Which of these 16 films with (010) faces that contain phosphorus comes to an electron affinity of 4.42 eV, within 0.04 eV? Each is calculated in turn with r2SCAN using GPAW 26.7.0. Known from earlier work, the band gap of each candidate is shown below.

| candidate | crystal structure | film | band gap (eV) |
|---|---|---|---|
| AlIn2As2P(010) | Imm2 | 6.2 Å | 0.84 |
| AlIn2P3(010) | Cc | 7.0 Å | 1.88 |
| ZnSiAsP(010) | Cc | 11.6 Å | 0.99 |
| Al2In3As3P2(010) | Cm | 8.3 Å | 1.64 |
| OsP2(010) | Pnnm | 11.8 Å | 0.76 |
| HgP4(010) | P2_1/c | 13.0 Å | 0.69 |
| AlIn2AsP2(010) | Cm | 10.3 Å | 1.38 |
| In3AsPN(010) | Cm | 6.1 Å | 0.96 |
| In4AsP3(010) | Cm | 10.5 Å | 1.50 |
| Al6SbAs3P2(010) | Cm | 18.2 Å | 1.67 |
| Al2In2BP5(010) | Cm | 3.8 Å | 2.11 |
| Al3SbPN(010) | Cm | 7.3 Å | 1.44 |
| AlB3P2N2(010) | Cm | 7.6 Å | 1.05 |
| Al4Sb2AsP(010) | Cm | 4.1 Å | 2.14 |
| TaNbAsP(010) | Imm2 | 3.4 Å | 0.17 |
| Al3As2P(010) | Imm2 | 11.9 Å | 1.47 |

Earlier results for films with (010) faces that contain phosphorus show that those with a larger band gap mostly have a smaller electron affinity. This guides the choice among the candidates. We begin with Al4Sb2AsP(010). Its electron affinity comes out as 3.61 eV. Too low. The next candidate should have a smaller band gap, so we take AlB3P2N2(010) (1.05 eV). Its result is 3.92 eV. This is too low, so a crystal with a smaller band gap is next: TaNbAsP(010), with 0.17 eV. It gives 4.87 eV. Based on a straight line through the last two values, the target lies at a band gap of approximately 0.59 eV. The closest candidate not yet calculated is HgP4(010), at 0.69 eV, and its result is 4.39 eV. This result lies within the tolerance, which identifies the crystal being searched for.